## Looking among crystals of three elements for a set effective electron mass

One at a time, 12 crystals of three elements are calculated with PBEsol in Quantum ESPRESSO until one has an effective electron mass of 0.47 mₑ, within 0.03 mₑ.

Each candidate has a known minimum direct gap from earlier calculations. They are as follows.

\begin{tabular}{lr}
\hline
candidate & minimum direct gap (eV) \\
\hline
LaCuS2 (P2\_1/c) & 1.185 \\
KAuCl4 (P2\_1/c) & 1.338 \\
Ga3In2P5 (C2) & 1.216 \\
HfGeO4 (I4\_1/a) & 4.332 \\
Cs4SeS4 (P-43m) & 1.587 \\
B3Sb2As (Imm2) & 1.197 \\
Zn4HgTe5 (R3m) & 0.419 \\
Tl2SnCl6 (Fm-3m) & 2.260 \\
Na2Si2O5 (I4\_1/a) & 4.151 \\
AlGaSe3 (Cm) & 0.944 \\
NaBCl4 (Cmcm) & 5.799 \\
ZrIrSb (half-Heusler) & 1.804 \\
\hline
\end{tabular}

In earlier results for crystals of three elements, the effective electron mass was mostly larger where the minimum direct gap was larger. This rule, limited to crystals of three elements, informs the selection.

Starting with Zn4HgTe5, the result is 0.05 mₑ. Too low. The next candidate should have a larger minimum direct gap, so KAuCl4 (1.338 eV) is tried. It gives 0.84 mₑ. A straight line through the two latest results meets the target at a minimum direct gap of about 0.908 eV. AlGaSe3 (0.944 eV) is the nearest still untried, and it gives 0.17 mₑ. On a linear estimate the target needs a minimum direct gap of about 1.120 eV. Among the remaining candidates, LaCuS2 is closest at 1.185 eV. Its result is 0.46 mₑ. That result meets the target of 0.47 mₑ, and the search stops after four runs.